Using WC in SIESTA 5.4.2, I looked for the share of O replaced by H at which the maximum gap near the Fermi level of ZnO (zinc blende) equals 2.1 eV to within 0.1 eV. I could only run the calculations at 0, 6.25, 12.5 and 25 %, so the answer has to come from those settings.

At 12.5 %, the result is 1.7 eV.

The value is below the target. With only one point I cannot yet tell the direction, so my second run is at 25 %, giving 2.1 eV. Since this is within the tolerance, there was no need for another run.